The aim is the biaxial strain in the (111) plane that brings the volume per atom of BaTiO3 (cubic perovskite) to 13.337 Å³ within 0.040 Å³. The calculations use PBE in VASP 6.6.1. Calculations are available only at -2, -1, 0, +1 and +2 %.

Starting at 0 %, we obtain 13.121 Å³. The value so far is too low. Since stretching a crystal usually gives it more volume, the next run used +1 %, which gave 13.319 Å³. With this, the search for 13.337 Å³ is complete after two runs.